This section finds the share of As replaced by P at which AlAsO4 (I-4) has a band gap of 6.428 eV, within 0.040 eV. The runs use HSE06@PBE in GPAW. Before these calculations, the structures were relaxed with PBEsol. Values can be obtained at 0, 25, 50, 75 and 100 %, but not in between.

At 0 %, the first run gives 6.306 eV. Too low a result at the end of the range leaves only one direction open. The first run gave such a result. The next run therefore uses 25 %. It yields 6.418 eV. This is within the tolerance. The search ends here.